## Finding the pressure that gives Cu3Au4PdSn4 (C2/m) the wanted lattice parameter a

The question is at which pressure the lattice parameter a of Cu3Au4PdSn4 (C2/m) comes to 5.7638 Å, within 0.0050 Å. It is settled by PBEsol calculations run in SIESTA 5.4.2. We can run at 0, 1.5, 3 and 6 GPa, nothing in between.

First run at 3 GPa gives 5.7101 Å. Current result too low, and pressure usually shortens the lattice parameters, so the search moves to 1.5 GPa. Result: 5.7370 Å.

Drawing a straight line through the last two results puts the target near 0.0 GPa. Next run at 0 GPa, the nearest available, gives 5.7646 Å. Close enough to 5.7638 Å, and the search stops here.